The aim is to find, among 12 crystals with the half-Heusler structure, a crystal whose lattice thermal conductivity at 300 K is within 0.80 W/(m K) of 14.25 W/(m K). Each candidate is calculated in turn with PBEsol in VASP 6.6.1.

The table lists the Debye temperature of each candidate from previous calculations.

```
candidate  elastic Debye temperature (K)
HfNiSn                            351.08
HfPdGe                            298.92
HfNiSi                            420.92
ScPdSb                            320.97
TiCoAs                            506.78
HfPdSi                            330.39
TiCoBi                            314.06
ScPtSb                            299.92
YNiBi                             292.05
LiZnN                             668.39
ScNiSb                            409.15
ScAuGe                            278.28
```

For crystals with the half-Heusler structure, earlier results indicate that the lattice thermal conductivity at 300 K is mostly higher where the Debye temperature is higher. This guides the choice.

First, HfPdSi is calculated, giving 41.40 W/(m K). The value exceeds the target, so ScAuGe, with a lower Debye temperature of 278.28 K, comes next and gives 14.89 W/(m K). This result is within tolerance of the target, so this is the crystal sought.